Crystals of space group P-6m2: identification of a crystal with a target density of states near the Fermi level

Among 10 crystals of space group P-6m2, one with a density of states near the Fermi level of 0.40 states/eV per atom (tolerance 0.02 states/eV per atom) is sought. Each candidate is calculated in turn at the optB88-vdW level in SIESTA. The calculations were performed on structures previously relaxed with rev-vdW-DF2. The mean atomic mass of each candidate is already known and is listed below.

| candidate | mean atomic mass (u) |
|---|---|
| TaMoSe2S2 | 83 |
| VMoSe2S2 | 61 |
| TiMoSe2S2 | 61 |
| TaNbTe4 | 131 |
| NbSbI | 114 |
| MoSbI | 115 |
| TiReTe4 | 124 |
| WAsI | 129 |
| NbWTe4 | 131 |
| TaBiTe4 | 150 |

Earlier results show that densities of states near the Fermi level of crystals of space group P-6m2 mostly rise with their mean atomic masses. The choice of candidates follows this.

The search starts with WAsI, which gives 0.89 states/eV per atom.

Too high. Moving to a lower mean atomic mass, the next run is TiMoSe2S2 (mean atomic mass 61 u), with a result of 0.38 states/eV per atom.

This is the required crystal. The search is complete after two runs.